The aim was to identify, among 14 crystals of space group I4/mmm, a crystal whose density equals 1.976 g/cm³ to within 0.400 g/cm³. Calculations at the SevenNet-l3i5 level were run with SevenNet for one candidate at a time.

For all candidates, the mean atomic mass was known beforehand. The values are given below.

| candidate | mean atomic mass (u) |
|---|---|
| MoSi2 | 51 |
| MnNi2 | 57 |
| BaYAs | 100 |
| Y2ScInN4 | 49 |
| Ta3NbRu4 | 130 |
| ZrPb3 | 178 |
| SrCaTi4Pb2O12 | 46 |
| Sc4InN5 | 36 |
| TaSi2 | 79 |
| Pt2Ge | 154 |
| CaC2 | 21 |
| CaCo2As2 | 62 |
| Au3Pd5 | 140 |
| CuF | 41 |

For crystals of space group I4/mmm, it was found earlier that the density is mostly higher where the mean atomic mass is higher. This trend is used in selecting candidates. A first calculation for TaSi2 gave 9.039 g/cm³. A result above the target was obtained, so CaC2 was selected, having a lower mean atomic mass of 21 u. The calculation gave 2.194 g/cm³. This crystal is therefore the one that was sought, and the search is ended.